Cs2SnPbBr3Cl3 (Pm): adjusting pressure to reach a chosen density

This search fixes the pressure for which Cs2SnPbBr3Cl3 (Pm) reaches a density of 5.09 g/cm³, give or take 0.04 g/cm³. Calculations: SevenNet-l3i5+D3(BJ), SevenNet 0.13.0. We can run the calculations only at 0, 1.5, 3 and 4.5 GPa.

At 1.5 GPa the calculation returns 4.56 g/cm³. The current value is too low. Because pressure raises the density, the search continues with 4.5 GPa and gets 5.07 g/cm³. The value is close enough to 5.09 g/cm³, so the search closes after two runs.